The task is to find the biaxial strain in the (0001) plane at which LaGa2 (P6/mmm) has a mean nearest-neighbour distance of 2.749 Å, within 0.002 Å. The runs use PBEsol in GPAW. Only the following settings are available: -0.5, 0, +0.5 and +1 %.

The first run is at 0 %. It gives 2.755 Å. Because stretching a crystal usually moves its atoms apart and the current value is too high, the next setting to try is -0.5 %. This yields 2.746 Å. No setting meets the tolerance. -0.5 % and 0 % are neighbouring settings. The target 2.749 Å lies between their results, but neither result is close enough. The closer one is -0.5 %, with 2.746 Å. A straight line between the two results reaches the target at about -0.33 %.